At which pressure does HfSiC2 (P6_3mc) have a lattice parameter c of 10.5775 Å? A deviation of up to 0.0090 Å is accepted. The search uses PBEsol calculations run in VASP. No runs can be made at settings other than 0, 2.5, 5, 7.5 and 10 GPa.

The first run is made at 0 GPa. It gives 10.7163 Å. The current value is too high. It is known that pressure usually shortens the lattice parameters. The next setting is chosen on that basis. The run uses 2.5 GPa. It gives 10.6671 Å.

By a straight line through the last two points, the target lies near 7.1 GPa. 7.5 GPa is the nearest setting available. It yields 10.5745 Å. The tolerance is met. The search concludes with three runs in total.